### Search among crystals of three elements for a target effective hole mass

A crystal with an effective hole mass of 1.8 mₑ, to within 0.1 mₑ, is to be found among 9 crystals of three elements. Each candidate is calculated in turn with RPBE in VASP.

The following table lists the candidates together with their minimum direct gap, taken from earlier calculations.

| candidate | structure | minimum direct gap (eV) |
|---|---|---|
| SnC2O6 | C222 | 2.0 |
| YAlO3 | R-3 | 4.9 |
| AlBP2 | P3m1 | 1.2 |
| Sr2ZrO4 | I4/mmm | 3.4 |
| Ge2N2O | Cmc2_1 | 2.4 |
| Al5InAs6 | P31m | 1.3 |
| Al2SeS | Pmn2_1 | 1.9 |
| TaGaC2 | P6_3mc | 1.4 |
| B2PN | P-4m2 | 0.5 |

For crystals of three elements, earlier results indicate that the minimum direct gap and the effective hole mass mostly rise together. Candidates were therefore chosen on this basis.

1. The search begins with Ge2N2O, which gives 1.4 mₑ.
2. A crystal with a larger minimum direct gap is required, as the last value is too low. Sr2ZrO4, whose minimum direct gap is 3.4 eV, yields 1.6 mₑ.
3. The straight line through the two latest results indicates a minimum direct gap of about 4.4 eV. Among those left, YAlO3, at 4.9 eV, is nearest. It yields 1.8 mₑ.

The target 1.8 mₑ is thereby met, so this crystal was taken as the one looked for.